Searching crystals of space group P4/mmm for a target longitudinal speed of sound

Among 10 crystals of space group P4/mmm, one with a longitudinal speed of sound of 3.433 km/s, within 0.200 km/s, was searched for by calculating candidates one by one with PBEsol in Quantum ESPRESSO.

Each candidate's mean atomic mass, known in advance, appears in the table below.

| candidate | mean atomic mass (u) |
|---|---|
| Sc3InN4 | 38.2 |
| Al2NiRu | 53.4 |
| Ba2TeSe | 120.3 |
| Ca2MgSbN | 48.0 |
| CsRbF2 | 64.1 |
| TiTa3C4 | 79.8 |
| TiGa | 58.8 |
| CaPb | 123.6 |
| TiNbPC | 45.9 |
| MnCo | 56.9 |

Among crystals of space group P4/mmm, a higher mean atomic mass has mostly gone with a lower longitudinal speed of sound in earlier results. The search was guided by this relation. We began with TiTa3C4, whose longitudinal speed of sound comes out as 7.125 km/s. With the value above the target, we turned to CaPb, whose mean atomic mass is higher at 123.6 u, giving 3.010 km/s. Following the linear estimate of about 119.1 u for the mean atomic mass, the next candidate was Ba2TeSe (120.3 u), which yields 3.474 km/s. This crystal is therefore the one sought, and the search ended after three runs.